Goal: a density of 6.016 g/cm³ (tolerance 0.070 g/cm³) among 9 crystals that contain germanium. Method: LDA in CP2K, one candidate per run. Known mean atomic mass of the candidates:

```
candidate          mean atomic mass (u)
GeSnS2 (Pm)                       63.86
Mg4SiGe (R-3m)                    32.99
Si3GeSn2N8 (Pm)                   36.17
GaGe2SbTe5 (P3m1)                108.30
Zn3SiGe2N6 (C2/m)                 37.79
ZrSi3Ge5Pb (P1)                   74.58
Ge7C (P3m1)                       65.05
GeTe (Pnma)                      100.11
Ge2BiSbTe5 (Cm)                  123.78
```

For crystals that contain germanium, earlier results show that a higher mean atomic mass mostly goes with a higher density, and I choose the next candidate on that basis.

Starting candidate: GaGe2SbTe5, result 6.653 g/cm³.

Since the value exceeds the target, I took GeTe, whose mean atomic mass is lower at 100.11 u. The result was 6.519 g/cm³.

Linear estimate: mean atomic mass of about 69.37 u. Nearest remaining candidate: Ge7C, 65.05 u. Result: 5.641 g/cm³.

By a linear estimate from the last two results, the target corresponds to a mean atomic mass near 80.02 u. The closest candidate left is ZrSi3Ge5Pb, at 74.58 u. It gave 6.046 g/cm³.

This is the crystal the search was meant to find, and no further candidates need checking.